**Finding the share of In replaced by Ga that gives LiLaIn6 (P4/mmm) the wanted density**

I want to find the share of In replaced by Ga at which LiLaIn6 (P4/mmm) has a density of 6.15 g/cm³, to within 0.04 g/cm³. The runs use r2SCAN in the unnamed plane-wave code. For reference, the settings that can be run are 0, 8.3, 50, 83.3 and 100 %. Values in between cannot be computed directly.

Starting at 0 %, the calculation gives 6.94 g/cm³. The starting point was the extreme setting, and the value it produced was too high. Because no setting lies further out, the remaining candidates are all on one side. Running 8.3 % gives 6.87 g/cm³. Linearly, the last two runs point to about 93.7 %. The run at 100 %, as close as the settings allow, gives 6.15 g/cm³. The result is within the tolerance, so no further runs are needed. The search took three runs in total.